## Searching crystals of space group P-3m1 that contain oxygen for a wanted elastic constant C44

Question for this entry: which of the 11 crystals of space group P-3m1 that contain oxygen reaches an elastic constant C44 of 22.26 GPa (within 3.00 GPa)? Each candidate gets its own MACE-MPA-0 calculation in MACE 0.3.16. I collected the formation energy of the candidates from earlier calculations:

```
candidate	formation energy (eV/atom)
Sr3SO2	-2.5183
ScGa3O6	-2.3754
Y2O3	-3.6448
ScAl3O6	-3.2199
SrHfAl2O6	-3.1165
ScIn3O6	-2.1111
ScGa3Cu4O8	-1.7101
Ba3Hf2SnO9	-3.1406
MgCu2SiO4	-1.5218
GaIn2Cu3O6	-1.3033
Ba2Li2Mg2O5	-2.2570
```

Earlier results for crystals of space group P-3m1 that contain oxygen show that those with a higher formation energy mostly have a lower elastic constant C44. I use this to choose the next candidate.

For Ba3Hf2SnO9, the first candidate, the result is 92.31 GPa.

Too high. I moved to ScGa3Cu4O8, whose formation energy is higher (-1.7101 eV/atom), and got 22.46 GPa.

Close enough to 22.26 GPa. This is the one.